The search covers 10 sheets that contain selenium. Electron affinity is calculated successively with PBEsol in GPAW until a value within 0.03 eV of 4.69 eV is found. Input structures: relaxed with PBE. The band gap of each candidate is known from earlier calculations:

```
candidate	band gap (eV)
Zr2TeSe3	0.26
Bi4Se3S3	0.83
Hf3TiSe8	0.17
MnFeP2Se6	0.41
WMoSe4	1.45
BiSb3Se6	0.51
ZrSe2	0.34
SnBiSbSe4	0.52
Zr2Se3S	0.38
BiSbSe3	0.51
```

Earlier results for sheets that contain selenium show that those with a larger band gap mostly have a smaller electron affinity. This guides the choice of candidates.

For MnFeP2Se6, the first candidate, the calculation gives 4.52 eV. Too low. Next candidate with a smaller band gap: Zr2TeSe3 (0.26 eV), result 5.46 eV. Linear estimate from the last two results: band gap ≈ 0.38 eV. Nearest remaining candidate: Zr2Se3S (0.38 eV), result 5.33 eV. Status: no match. Expected band gap range, from the results so far and the search rule: 0.38 eV to 0.41 eV. Untried candidates in that range: none. Closest result: MnFeP2Se6, with 4.52 eV.